Among 8 crystals of space group P2_1/c, I looked for one with a band gap of 2.0 eV (within 0.1 eV), calculating candidates one by one with mBJ in VASP. The geometries used here come from an earlier relaxation with PBEsol.

The mean atomic mass of each candidate is already known and is listed below.

```
candidate  mean atomic mass (u)
PbSe2O5                    55.6
Sn2P2O7                    37.4
HfSiO4                     45.1
HfTiPb2O6                  73.7
ZrSe2                      83.1
LiSb3O8                    41.7
ZrO2                       41.1
ZrS2                       51.8
```

Among crystals of space group P2_1/c, a higher mean atomic mass has generally gone together with a smaller band gap in earlier results. The selection here is guided accordingly. The first candidate is PbSe2O5, with a calculated band gap of 3.9 eV. The value is too high. Moving to a higher mean atomic mass, the next candidate was HfTiPb2O6, with 73.7 u, and it gave 2.0 eV. This crystal is accordingly the one that was being looked for, and no further candidates need to be examined.